## Pressure needed to reach a target Fermi velocity for Pd (fcc)

At which pressure does the Fermi velocity of Pd (fcc) reach 2.96 ×10⁵ m/s, within 0.02 ×10⁵ m/s? Calculations with PBE in Quantum ESPRESSO 7.5 answer this. Runs are possible only at 0, 5, 10, 15 and 20 GPa.

Starting at 0 GPa yields 2.73 ×10⁵ m/s. With the first run at a limit of the range and its value too low, the remaining choices all lie on one side. The run at 5 GPa yields 2.82 ×10⁵ m/s. From the last two results, a straight line suggests roughly 12.8 GPa. The nearest choice is 15 GPa, which gives 2.99 ×10⁵ m/s. Between 5 GPa and 15 GPa the target is crossed. A run at 10 GPa, in between, gives 2.91 ×10⁵ m/s. Neither 10 GPa nor 15 GPa hits the target of 2.96 ×10⁵ m/s within the tolerance, although the two neighbouring settings bracket it. With 2.99 ×10⁵ m/s, 15 GPa comes closest. On a straight line between their results, the target falls at about 13.1 GPa.